### Searching crystals of space group P3m1 for a wanted mean nearest-neighbour distance

The task is to find a crystal with a mean nearest-neighbour distance of 2.57 Å among 14 crystals of space group P3m1. A result within 0.03 Å counts. We run rSCAN in VASP, one candidate at a time. The mean atomic mass needs no new calculation. Here are the known values for all candidates.

```json
[
  {"candidate": "Zn3SeS2", "mean atomic mass (u)": 56.54},
  {"candidate": "AlWN2", "mean atomic mass (u)": 59.71},
  {"candidate": "GaIn2Sb2As", "mean atomic mass (u)": 102.97},
  {"candidate": "WMoSiC", "mean atomic mass (u)": 79.97},
  {"candidate": "ScAlInN3", "mean atomic mass (u)": 38.13},
  {"candidate": "AlInP2", "mean atomic mass (u)": 50.94},
  {"candidate": "AlInSbAs", "mean atomic mass (u)": 84.62},
  {"candidate": "Si5Ge3SnC3", "mean atomic mass (u)": 42.75},
  {"candidate": "MgZnSe2", "mean atomic mass (u)": 61.91},
  {"candidate": "AlBN2", "mean atomic mass (u)": 16.45},
  {"candidate": "Ga3SbAs2", "mean atomic mass (u)": 80.13},
  {"candidate": "AlInBi2", "mean atomic mass (u)": 139.94},
  {"candidate": "In3SbAs2", "mean atomic mass (u)": 102.68},
  {"candidate": "Si3Sn", "mean atomic mass (u)": 50.74}
]
```

For crystals of space group P3m1, past results show a trend. When the mean atomic mass is higher, the mean nearest-neighbour distance is mostly larger as well. We let this guide the search.

We begin with Ga3SbAs2. Its calculated mean nearest-neighbour distance is 2.49 Å. To bring the value up, the next candidate has a higher mean atomic mass: AlInSbAs (84.62 u). The result is 2.56 Å. This crystal meets the target, 2.57 Å, and we stop after two runs.